Which of 12 crystals with the zinc-blende structure has a band gap of 0.34 eV, within 0.06 eV? We calculated the band gap one candidate at a time with PBEsol in ABINIT. All structures were relaxed with PBE before these calculations. The table gives the known mean atomic mass of every candidate.

| candidate | mean atomic mass (u) |
|---|---|
| AlP | 28.98 |
| InSb | 118.29 |
| SnC | 65.36 |
| InBi | 161.90 |
| SiC | 20.05 |
| GeSn | 95.67 |
| TiGe | 60.25 |
| InAs | 94.87 |
| GaP | 50.35 |
| InP | 72.90 |
| BP | 20.89 |
| TaGe | 126.79 |

In earlier results for crystals with the zinc-blende structure, the band gap was mostly smaller where the mean atomic mass was higher. The search uses this as a guide.

The first candidate is InBi, whose band gap comes out as 0.00 eV.

The value is below the target, and the next candidate therefore has a lower mean atomic mass. For TaGe, with 126.79 u, the result is 0.00 eV.

As this falls short of the target, we moved to InAs, a crystal with a lower mean atomic mass (94.87 u), which gives 0.00 eV.

Too low, so a lower mean atomic mass was needed next. InP, with a mean atomic mass of 72.90 u, yields 0.34 eV.

The target, 0.34 eV, is thus matched within the tolerance, and the search ends with this crystal after four runs.